For CuPt (R-3m), the question was which pressure would bring the mean nearest-neighbour distance to 2.6400 Å, within 0.0030 Å. Runs with r2SCAN in the unnamed plane-wave code were made to settle it. Calculations were limited to the settings 0, 5, 10, 15 and 20 GPa.

We began at 10 GPa and obtained 2.6037 Å. The result so far was too low. Since pressure usually brings the atoms closer together, the next run used 5 GPa, which gave 2.6218 Å.

Drawing a straight line through the last two results, we estimated the target at about 0.0 GPa. We ran at 0 GPa, the nearest available setting, and obtained 2.6421 Å. This fell within the tolerance, so the search was complete after three runs.